The question is which share of Ag replaced by Na gives AgCl (rock salt) a band gap of 1.33 eV, within a tolerance of 0.10 eV. Each step is a calculation with PW91, carried out in FLEUR MaX-R8.1. The structures themselves were not optimized in this step but had already been relaxed with PBEsol. Because runs can only be performed at 0, 25, 50 and 100 %, the question comes down to choosing among these settings.

To begin with, a run at 25 % gives 1.06 eV. The result lies below the target. To find out which way to go, a second run is made at 50 %, and it gives 1.31 eV. The result sits close enough to the target to count as a hit, and the search finishes after two runs.